## PbSe (Cmcm): finding the number of layers that gives a chosen band gap

We seek the number of layers at which the band gap of PbSe (Cmcm) comes to 1.15 eV, within 0.02 eV. Each run is a calculation with LDA in FLEUR MaX-R8.1. The crystal structures had been relaxed beforehand with a different method, rev-vdW-DF2. Only the settings 1, 2, 3 and 4 layers can be computed.

The first run, at 3 layers, gives 0.88 eV. The value falls short of the target. To learn the direction, we try 1 layer, which gives 1.16 eV. This lies within the tolerance. The search ends here.